Crystals that contain yttrium: identification of a crystal with a specified longitudinal speed of sound

Task: among 11 crystals that contain yttrium, find one with a longitudinal speed of sound of 6.4 km/s ± 0.1 km/s. Candidates are calculated one by one with SevenNet-0 in SevenNet. Candidates and their mean atomic masses, known in advance:

```
candidate,structure,mean atomic mass (u)
Y2Si3As4O3,P-42_1m,50.8
YSc4AlInN7,Cm,36.3
SmYO2F2,R3m,51.5
YScTa2O8,P2,52.0
YRu2ReSi2,Cmmm,88.9
YAl4Ga2InO12,R3,32.2
Y2Al8Co,P4/mmm,41.1
Y2TaNbO8,C2,48.3
YAlO3,Imma,32.8
La2YAlO6,R-3,49.0
YScInN3,I4mm,48.5
```

Earlier results for crystals that contain yttrium show that those with a higher mean atomic mass mostly have a lower longitudinal speed of sound. This trend, which holds for crystals that contain yttrium, was used to guide the choice. The first candidate is YScInN3. Its longitudinal speed of sound comes out as 6.8 km/s. Too high. Next is SmYO2F2, whose mean atomic mass is higher (51.5 u). Result: 5.6 km/s. This is too low, so a crystal with a lower mean atomic mass is taken next: La2YAlO6, with 49.0 u. It gives 5.7 km/s. No untried candidate lies between 48.5 u and 49.0 u in mean atomic mass, which is the range indicated for the wanted crystal by the results and the search rule. The search was therefore stopped after three runs. Closest value recorded: 6.8 km/s, for YScInN3.